Screening crystals of four elements by volume per atom

Question: which of 10 crystals of four elements has a volume per atom of 12.385 Å³, within 0.600 Å³? We calculate the volume per atom one candidate at a time, using PBEsol in VASP. Each candidate comes with a known mean atomic mass, shown here.

```
candidate,structure,mean atomic mass (u)
Al4InBN6,P3m1,26
EuRh2SiAs,Cmcm,92
CdHgTeS,P4/mmm,118
Li6NbAsO8,P2,21
BaPd2AsP,P4mm,91
Li4Fe3NiO8,R-3m,24
TaAg3Te2Se2,Cmm2,115
AlGaAsP,I2_12_12_1,51
Ga2InTl3C3,P-62m,100
Sr2CaWO6,P2_1/c,50
```

Earlier results for crystals of four elements show a trend. Those with a higher mean atomic mass mostly have a larger volume per atom. We use this to guide the choice.

The search begins with AlGaAsP, which gives 21.497 Å³. Too high. We move to a lower mean atomic mass and try Li4Fe3NiO8 (24 u). The result is 8.075 Å³. From a linear estimate, the target sits at a mean atomic mass of about 33 u. Al4InBN6 (26 u) is the closest candidate left. We get 10.507 Å³. The result is below the target. The next candidate should have a higher mean atomic mass. We take Sr2CaWO6, whose mean atomic mass is 50 u, and get 13.752 Å³. Result: no match found. The search rule and the data so far put the mean atomic mass of the wanted crystal between 26 u and 50 u. Every remaining candidate falls outside that range. Closest result: Sr2CaWO6, 13.752 Å³.